Lattice parameter a of InAs (zinc blende) as a function of share of As replaced by P

The aim is the share of As replaced by P at which InAs (zinc blende) has a lattice parameter a of 6.04 Å, within 0.01 Å. Runs with PET-OMAD-S in UPET 0.3.1 are used to find it. The available settings are limited to 0, 25, 50, 75 and 100 %.

Starting at 50 % gives a value of 5.98 Å. The first value falls short of the target. A run at 0 % is needed to show the direction and yields 6.09 Å.

By a straight line through the two latest values, the target lies at about 23 %. At 25 %, the nearest setting, the result is 6.04 Å. The target of 6.04 Å is met within the tolerance, and the search is complete.